The target is a mean nearest-neighbour distance of 1.8897 Å for GeO2 (rutile), to within 0.0010 Å. Runs with PBEsol in GPAW 26.7.0 at different values of the biaxial strain in the (100) plane are used to locate it. The available settings for this search are -0.75, 0, +0.75 and +1.5 %, so the answer has to be taken from these alone.

A first calculation at -0.75 % gives a value of 1.8832 Å. With the value too low, the choice of the next setting follows from the fact that stretching a crystal usually moves its atoms apart. Accordingly, 0 % is tried next, and it yields 1.8900 Å. The run at 0 % gives 1.8900 Å, which meets the target of 1.8897 Å. In total, two runs were needed. Between the runs, the interpolated setting for exactly 1.8897 Å is about -0.033 %.